## Share of Mg replaced by Zn as a means of setting the Young's modulus of MgO (rock salt)

At what share of Mg replaced by Zn does the Young's modulus of MgO (rock salt) reach 170.3 GPa, within 6.0 GPa? We answer this with PBE calculations in GPAW 26.7.0. Runs are limited to 0, 25, 50, 75 and 100 %, and no intermediate settings are available.

Starting at 75 %, we obtain 198.1 GPa. This is too high, and a single run does not show which way to go, so a second run is made at 50 %. It gives 225.9 GPa. A straight line through the last two runs reaches the target at about 100 %. The nearest available setting is 100 %, which gives 170.5 GPa. The target value is thus reached within the tolerance, and the search ends at this point.